We want the pressure at which NaLaHf2O6 (Amm2) has a minimum direct gap of 5.81 eV, to within 0.01 eV. The runs below use HSE06@PBE in GPAW. The structures used here were first relaxed with PBE. The tabulated values were then calculated on those fixed structures. Only the settings 0, 2, 4 and 6 GPa can be used here, so any value in between has to be judged from these runs.

Starting at 0 GPa, we obtain 5.94 eV. Starting from an extreme setting, the first result was too high. Settings on that side are exhausted by definition, so we move inward to 2 GPa. The result there is 5.90 eV. The last two runs suggest, by a straight line, a setting of about 6.5 GPa. At 6 GPa, the closest available, the result is 5.81 eV. That meets the target within the tolerance, which ends the search after three runs.